Goal: find the strain along [11-20] under uniaxial stress at which the transverse strain of SiC (R3m) reaches −0.729 %, within 0.070 %. Calculations with MEAM in LAMMPS 22 Jul 2025 answer this. The settings open to us are limited to -3, -1.5, +1.5 and +3 %.

First run at −1.5 % gives 0.363 %. Current result too high, and a crystal that is stretched in one direction usually shrinks across it, so the search moves to +3 %. Result: −0.725 %. The search ends with this run, as the result lies within the tolerance.